Target: mean nearest-neighbour distance of MgZn2O3 (P3m1) equal to 1.9471 Å, within 0.0020 Å. The thickness of a film with (11-20) faces needed is found from MACE-MPA-0 calculations in MACE. Runs are possible only at the following settings: 4.9, 6.5, 8.2 and 9.8 Å.

Starting at 6.5 Å, a value of 1.9302 Å is found. Below target. To learn the direction, 9.8 Å is tried next: 1.9521 Å. The runs at 6.5 Å and 9.8 Å lie on either side of the target, so 8.2 Å is tried. 1.9465 Å is obtained. This falls within the tolerance, so no further settings were tried.

The runs described above are tabulated below in order of execution.

<table>
<tr><th>thickness (Å)</th><th>mean nearest-neighbour distance (Å)</th></tr>
<tr><td>6.5</td><td>1.9302</td></tr>
<tr><td>9.8</td><td>1.9521</td></tr>
<tr><td>8.2</td><td>1.9465</td></tr>
</table>